## Search over biaxial strain in the (100) plane for a chosen maximum atomic spin moment of Ba2VFeO6 (Pmm2)

I want the biaxial strain in the (100) plane at which Ba2VFeO6 (Pmm2) has a maximum atomic spin moment of 2.907 μB, to within 0.002 μB. The runs are PBEsol calculations in the unnamed code. I can only run the calculations at -4.5, -3, -1.5 and 0 %.

I start at 0 %, which gives 2.911 μB. With the first run at an end of the range and its value too high, only settings on one side remain. I tried -1.5 % and got 2.907 μB. That is inside the tolerance, and I need no further runs.